**Target formation energy: candidates among crystals of three elements**

Among 13 crystals of three elements, we look for a formation energy of -1.716 eV/atom within 0.100 eV/atom, calculating one candidate after another with PBE+D3 in SIESTA 5.4.2. The table lists the volume per atom for each candidate, taken from earlier calculations.

| candidate | structure | volume per atom (Å³) |
|---|---|---|
| Hg4Te3Se | P-43m | 33.79 |
| Cd2HgTe3 | P3m1 | 35.60 |
| SiCO4 | C222_1 | 9.89 |
| HgCdSe2 | P3m1 | 28.53 |
| ZnCd3P8 | C222 | 21.42 |
| CaMgF4 | Cmc2_1 | 12.85 |
| Na2SiO3 | Cmc2_1 | 12.94 |
| Cd5Te4Se | R3m | 33.66 |
| CaMgF4 | Pmn2_1 | 11.50 |
| SbSI | Pnma | 30.51 |
| AlGa4P5 | I-4 | 20.80 |
| ZnHg4Te5 | I-4m2 | 34.68 |
| CaSb2O6 | P-31m | 14.10 |

Among crystals of three elements, a larger volume per atom has mostly gone with a higher formation energy in earlier results, and the search uses this as a guide.

First, HgCdSe2: the result is -0.431 eV/atom.

This is too high, so the next candidate has a smaller volume per atom: AlGa4P5, with 20.80 Å³. It gives -0.483 eV/atom.

To bring the value down, the next candidate has a smaller volume per atom. This is CaMgF4 (Pmn2_1) at 11.50 Å³, giving -3.814 eV/atom.

Since the value is below the target, we turn to CaSb2O6, with a larger volume per atom of 14.10 Å³. It returns -1.776 eV/atom.

That meets the target of -1.716 eV/atom within the tolerance. The search ends here, after four runs.